Selecting among films with (10-11) faces by surface energy

The search covers 10 films with (10-11) faces for a surface energy of 0.18 J/m² ± 0.03 J/m². Each candidate is calculated separately with SevenNet-0 in SevenNet 0.13.0.

Earlier calculations give the mean nearest-neighbour distance for each candidate:

```json
[
  {"candidate": "IrTe2(10-11)", "crystal structure": "CdI2 type", "film": "8.6 Å", "mean nearest-neighbour distance (Å)": 2.63},
  {"candidate": "ZrGe2O6(10-11)", "crystal structure": "P-31m", "film": "12.4 Å", "mean nearest-neighbour distance (Å)": 1.89},
  {"candidate": "CaSi2(10-11)", "crystal structure": "R-3m", "film": "19.4 Å", "mean nearest-neighbour distance (Å)": 2.63},
  {"candidate": "CaMg2Sb2(10-11)", "crystal structure": "P-3m1", "film": "7.1 Å", "mean nearest-neighbour distance (Å)": 2.86},
  {"candidate": "In2O3(10-11)", "crystal structure": "R-3c", "film": "6.9 Å", "mean nearest-neighbour distance (Å)": 2.13},
  {"candidate": "Al3Cu2(10-11)", "crystal structure": "R-3m", "film": "4.9 Å", "mean nearest-neighbour distance (Å)": 2.48},
  {"candidate": "TaN(10-11)", "crystal structure": "P-62m", "film": "7.3 Å", "mean nearest-neighbour distance (Å)": 2.05},
  {"candidate": "CaZn2Sb2(10-11)", "crystal structure": "P-3m1", "film": "3.5 Å", "mean nearest-neighbour distance (Å)": 2.78},
  {"candidate": "Hf2CN4(10-11)", "crystal structure": "P-3m1", "film": "14.2 Å", "mean nearest-neighbour distance (Å)": 1.72},
  {"candidate": "Bi(10-11)", "crystal structure": "R-3m", "film": "7.4 Å", "mean nearest-neighbour distance (Å)": 3.07}
]
```

Earlier results for films with (10-11) faces mostly pair a larger mean nearest-neighbour distance with a lower surface energy. The next candidate is chosen on that basis. The search starts with Hf2CN4(10-11): surface energy is 0.84 J/m². The value is too high. Al3Cu2(10-11), whose mean nearest-neighbour distance is larger at 2.48 Å, gives 1.06 J/m². For Al3Cu2(10-11), the result departs from the target despite its mean nearest-neighbour distance. The search goes on. To bring the value down, Bi(10-11) (mean nearest-neighbour distance 3.07 Å, so larger) is tried: 0.17 J/m². The result lies within the tolerance, so the search stops at this crystal.